Density among crystals that contain nitrogen

The target is a density of 7.466 g/cm³, within 0.300 g/cm³, among 13 crystals that contain nitrogen. Each candidate is calculated in turn with MACE-MPA-0, using MACE 0.3.16. Each candidate's mean atomic mass, known beforehand, is given in the following table.

```json
[
  {"candidate": "MgGa2N2 (R-3m)", "mean atomic mass (u)": 38.35},
  {"candidate": "Y2Sc5N7 (C2/m)", "mean atomic mass (u)": 35.76},
  {"candidate": "HfTaNb2N4 (R-3m)", "mean atomic mass (u)": 75.16},
  {"candidate": "Al2Ga2PN3 (Pm)", "mean atomic mass (u)": 33.30},
  {"candidate": "Ti3CN2 (P2_1/m)", "mean atomic mass (u)": 30.60},
  {"candidate": "Hf3MoC2N2 (P4mm)", "mean atomic mass (u)": 85.43},
  {"candidate": "Ta2W2CN3 (P3m1)", "mean atomic mass (u)": 97.95},
  {"candidate": "GeSnN2 (Ima2)", "mean atomic mass (u)": 54.84},
  {"candidate": "AlB5N6 (R3)", "mean atomic mass (u)": 13.76},
  {"candidate": "VRuN2 (P-6)", "mean atomic mass (u)": 45.01},
  {"candidate": "ZrWN2 (P-6)", "mean atomic mass (u)": 75.77},
  {"candidate": "Sc3Al2BN6 (C2/m)", "mean atomic mass (u)": 23.64},
  {"candidate": "ScIn2BN4 (C2/m)", "mean atomic mass (u)": 42.68}
]
```

For crystals that contain nitrogen, earlier results show that the density is mostly higher where the mean atomic mass is higher. This rule guides which candidate comes next.

Starting with Al2Ga2PN3 gives 4.220 g/cm³. Since the result falls short of the target, VRuN2 follows, its mean atomic mass being higher at 45.01 u. The result is 7.646 g/cm³. This crystal matches the target of 7.466 g/cm³ and is the one that was looked for. The search ends after two runs.